I looked among 14 films with (11-20) faces for an ionisation energy of 5.55 eV, within 0.10 eV. The ionisation energy was calculated for one candidate after another, with r2SCAN in VASP. The structures used here were relaxed beforehand with PBEsol. The table below lists the band gap of each candidate, taken from earlier calculations.

| candidate | crystal structure | film | band gap (eV) |
|---|---|---|---|
| LaAlH6(11-20) | R-3m | 16.1 Å | 2.69 |
| Ga4InSbAs4(11-20) | R3m | 6.2 Å | 0.41 |
| Zn3CdO4(11-20) | P3m1 | 6.6 Å | 1.49 |
| MgO2(11-20) | R-3m | 4.8 Å | 2.52 |
| NaSnN(11-20) | P6_3mc | 10.0 Å | 0.87 |
| Li4NCl(11-20) | R-3m | 3.6 Å | 1.11 |
| Si3Ge(11-20) | R3m | 7.8 Å, H-capped | 1.43 |
| Ga2AsP(11-20) | R3m | 3.9 Å | 1.96 |
| AlGaPN(11-20) | P3m1 | 3.5 Å | 2.79 |
| BN(11-20) | wurtzite | 8.9 Å | 4.41 |
| Zn3CdHgS5(11-20) | R3m | 5.9 Å | 2.16 |
| GaBSb2(11-20) | R3m | 4.0 Å | 1.11 |
| AlAs(11-20) | wurtzite | 6.0 Å | 1.25 |
| B4PN3(11-20) | P3m1 | 6.7 Å | 1.29 |

Among films with (11-20) faces, earlier results show that those with a larger band gap mostly have a higher ionisation energy. I used this to guide the choice.

For the first candidate, Ga4InSbAs4(11-20), the ionisation energy is 5.09 eV.

Since the result is too low, the next candidate has a larger band gap. I chose NaSnN(11-20) (0.87 eV), which gives 3.58 eV.

The result for NaSnN(11-20) moved away from the target, against the rule of thumb, so the band gap is not all that counts. I continue the search. Since the result is too low, the next candidate has a larger band gap. I chose AlGaPN(11-20) (2.79 eV), which gives 5.89 eV.

The linear estimate from the last two results is a band gap of about 2.51 eV. Among the remaining crystals, MgO2(11-20) with 2.52 eV is nearest, and its result is 4.44 eV.

A straight line through the last two results puts the target at a band gap of about 2.73 eV. Of the remaining candidates, LaAlH6(11-20) comes closest (2.69 eV), and it gives 5.65 eV.

So this is the crystal that the search was meant to find, reached after five runs.